At which strain along [0001] under uniaxial stress does ZnPbSeS (P3m1) have a band gap of 0.42 eV, within 0.02 eV? To be answered by rev-vdW-DF2 calculations in Quantum ESPRESSO. Runs are available only at -1.5, 0, +1.5 and +3 %.

The first calculation, at 0 %, gives 0.32 eV. Low by more than the tolerance. Second point at +1.5 %: 0.42 eV. This is within the tolerance around the target of 0.42 eV, so the search ends here after two runs.